This search looks for the pressure that gives HfTiS2O2 (Cmmm) a lattice parameter a of 6.49 Å, to within 0.01 Å. Each run is a PBEsol calculation in Quantum ESPRESSO. Calculations are available only at 0, 4, 8, 12 and 16 GPa.

The first run, at 0 GPa, gives 6.68 Å. So far the value was too high. The search moved to 4 GPa because pressure usually shortens the lattice parameters. This run gave 6.62 Å. A straight line through the last two runs reaches the target at about 12.7 GPa. The nearest available setting is 12 GPa. It gives 6.53 Å. A linear estimate from the last two runs puts the target near 15.6 GPa. The closest setting is 16 GPa, which gives 6.49 Å. The result lies within the tolerance. No further runs were needed.

All runs are given in the following table. They appear in the order in which they were made.

| pressure (GPa) | a (Å) |
|---|---|
| 0 | 6.68 |
| 4 | 6.62 |
| 12 | 6.53 |
| 16 | 6.49 |